# Finding the biaxial strain in the (001) plane that gives Mg3BN3 (P4/mmm) a prescribed minimum direct gap

At what biaxial strain in the (001) plane does the minimum direct gap of Mg3BN3 (P4/mmm) come to 0.833 eV? A result within 0.020 eV is accepted, and each run is made with r2SCAN in VASP. It is assumed that runs are possible at -2, -1, 0, +1 and +2 % and at no other settings.

At -2 %, the calculation yields 1.027 eV. At the first setting, which lies at one end of those available, the value is too high. It follows that the next candidate is -1 %. This run gives 0.936 eV. Drawing a straight line through the two most recent results places the target at about +0.1 %. The calculation is carried out at 0 %, the setting closest to this, giving 0.842 eV. The target of 0.833 eV is thus met within the tolerance, and the search is complete after three runs.